## Which of the cadmium-doped crystals has the substitution energy we want?

The search here runs through 11 cadmium-doped crystals, looking for a substitution energy of 0.591 eV within 0.100 eV. Each candidate is calculated in turn with SevenNet-0, using SevenNet.

For every candidate, the distance to the site's neighbours is known from previous calculations:

\begin{tabular}{lrrr}
\hline
candidate & crystal structure & defect & mean distance to neighbours (Å) \\
\hline
LiZnSb & Pmmn & Cd-doped, +0.5\% biaxial strain in the (100) plane, cell of 24 atoms & 3.130 \\
AlGa2As3 & P6\_3mc & Cd-doped, cell of 36 atoms & 2.625 \\
InAs & wurtzite & Cd-doped, cell of 36 atoms & 2.674 \\
Li3Al2 & R-3m & Cd-doped, +1\% biaxial strain in the (0001) plane, cell of 35 atoms & 2.985 \\
AlGaIn2As4 & R3m & Cd-doped, cell of 32 atoms & 2.647 \\
GaIn2Sb3 & Imm2 & Cd-doped, cell of 30 atoms & 2.839 \\
AlGa3O6 & R3 & Cd-doped, cell of 40 atoms & 2.261 \\
YGaO3 & Pnma & Cd-doped, cell of 40 atoms & 2.240 \\
AlGa2InO6 & R3 & Cd-doped, cell of 40 atoms & 2.256 \\
Al2GaInAsP3 & Cm & Cd-doped, cell of 48 atoms & 2.556 \\
TiZnO3 & R3c & Cd-doped, cell of 40 atoms & 2.311 \\
\hline
\end{tabular}

Guided by earlier results for cadmium-doped crystals, the search relies on the finding that those with a larger distance to the site's neighbours mostly show a lower substitution energy.

The search starts with Cd-doped TiZnO3, which gives 0.845 eV.

Since the value is above the target, Cd-doped Al2GaInAsP3 follows, its distance to the site's neighbours of 2.556 Å being larger. It returns 1.427 eV.

With Cd-doped Al2GaInAsP3, the value drifts away from the target despite the rule of thumb. So distance to the site's neighbours is only part of the picture, and the search carries on. Since the value is above the target, Cd-doped InAs follows, its distance to the site's neighbours of 2.674 Å being larger. It returns 0.043 eV.

The last two points suggest, along a straight line, a distance to the site's neighbours near 2.627 Å. Among those left, Cd-doped AlGa2As3 is closest at 2.625 Å, and its result is 0.612 eV.

This is the crystal the search was looking for, found after four runs.